### Finding a crystal with a chosen ionisation energy among films with (110) faces that contain oxygen

We have 15 films with (110) faces that contain oxygen and want the one whose ionisation energy is 4.41 eV, give or take 0.20 eV. Each candidate is calculated separately with PBE in SIESTA. The crystal structures were relaxed beforehand with PBEsol, not with the method used for these values. From earlier calculations we already know the band gap of each candidate:

| candidate | crystal structure | film | band gap (eV) |
|---|---|---|---|
| GeO2(110) | C222_1 | 4.4 Å | 3.47 |
| TiO2(110) | C2/m | 3.6 Å | 3.21 |
| MgO(110) | rock salt | 14.9 Å | 2.22 |
| LuNbO4(110) | I4_1/amd | 5.0 Å | 3.77 |
| ZrHfO4(110) | I4_1/a | 3.6 Å | 3.68 |
| Mg2ZnSnO4(110) | I4mm | 6.5 Å | 1.90 |
| SiGeO4(110) | I4_1md | 8.6 Å | 2.83 |
| ZnBe3O4(110) | Amm2 | 5.1 Å | 3.30 |
| Ca3CdO4(110) | P4/mmm | 7.1 Å | 2.05 |
| VCrO4(110) | Cmcm | 4.6 Å | 0.42 |
| Mg2As2O7(110) | C2/m | 5.1 Å | 3.32 |
| Mg3ZnO4(110) | P4/mmm | 4.2 Å | 2.63 |
| SiCO4(110) | C222_1 | 13.3 Å | 2.88 |
| HfSiO4(110) | I4_1/amd | 7.0 Å | 4.29 |
| Mg2ZnCdO4(110) | P4mm | 6.6 Å | 1.44 |

Earlier results for films with (110) faces that contain oxygen show that those with a larger band gap mostly have a higher ionisation energy. That is a useful guide when choosing the next candidate. I started with ZnBe3O4(110), which gives 6.49 eV. To bring the value down, the next candidate needs a smaller band gap. That is Ca3CdO4(110), with 2.05 eV, which gives 3.78 eV. Drawing a straight line through the last two points, the target sits near a band gap of 2.34 eV. The closest remaining crystal is MgO(110), at 2.22 eV, which gives 4.34 eV. So this crystal is the one, found after three runs.